Shear modulus of Cd6SeS5 (Cm) versus share of S replaced by Te: search for a target value

Target: a shear modulus of 21.39 GPa for Cd6SeS5 (Cm), within 0.40 GPa. The share of S replaced by Te is varied, and each run is calculated with Stillinger-Weber in LAMMPS. Calculations are available only at 40, 60, 80 and 100 %.

The first run, at 60 %, gives 26.09 GPa. Since the value is too high and one point gives no direction, 40 % is tried next, giving 29.65 GPa. Fitting a straight line to the last two runs puts the target near 86 %. At 80 %, the nearest available setting, the result is 23.35 GPa. A straight line through the last two runs reaches the target at about 92 %. The nearest available setting, 100 %, gives 21.29 GPa. This satisfies the target within tolerance, and the search ends.